Using PBEsol in Quantum ESPRESSO, we calculate the density of states near the Fermi level of 14 crystals that contain lanthanum one at a time until one reaches 0.946 states/eV per atom, within 0.040 states/eV per atom. Earlier calculations give the mean nearest-neighbour distance of each candidate, as listed in the following table.

| candidate | structure | mean nearest-neighbour distance (Å) |
|---|---|---|
| LaCo2Ge2 | I4/mmm | 2.49 |
| La3Ni2B2N3 | I4/mmm | 2.02 |
| La6ZnGeC2 | P4/mmm | 2.75 |
| La2VAlO6 | P4/mmm | 2.05 |
| LaMn2Ge2 | I4/mmm | 2.56 |
| La3Sc3Hg2C2 | P-4m2 | 2.53 |
| La2As | I4/mmm | 3.13 |
| LaH2 | rutile | 2.23 |
| LaMgGa | P-6m2 | 2.96 |
| La3Mg | Cu3Au type | 3.56 |
| LaCoPb2 | Cmcm | 2.72 |
| LaCuAs2 | P4/nmm | 2.70 |
| LaGe2 | P6/mmm | 2.79 |
| NaLaTiNbO6 | F-43m | 2.11 |

Within crystals that contain lanthanum, earlier results link a larger mean nearest-neighbour distance to a higher density of states near the Fermi level in most cases, which offers a guide for the search.

The search starts with La3Sc3Hg2C2, whose density of states near the Fermi level is found to be 0.779 states/eV per atom. Being below the target, this result leads us to La6ZnGeC2, which has a larger mean nearest-neighbour distance of 2.75 Å. The calculation returns 0.959 states/eV per atom. This crystal is therefore the one being looked for, and the search stops.